At which share of In replaced by Y does the lattice parameter c of Ga3InN4 (Pm) come to 5.75 Å, within 0.01 Å? This is answered with PET-OMat-S in UPET 0.3.1. Runs are available only at 0, 33.3, 66.7 and 100 %.

The first setting is 66.7 %. It gives 5.84 Å. This is too high. One run does not show which way to go. So a second run is made at 33.3 %. It gives 5.80 Å. The last step went the right way, but not far enough. The next run is at 0 %, further on. It gives 5.75 Å. At 0 %, the value is 5.75 Å. This meets the target.

All runs described above are collected in the following table. They appear in the order of calculation.

| share replaced (%) | c (Å) |
|---|---|
| 66.7 | 5.84 |
| 33.3 | 5.80 |
| 0 | 5.75 |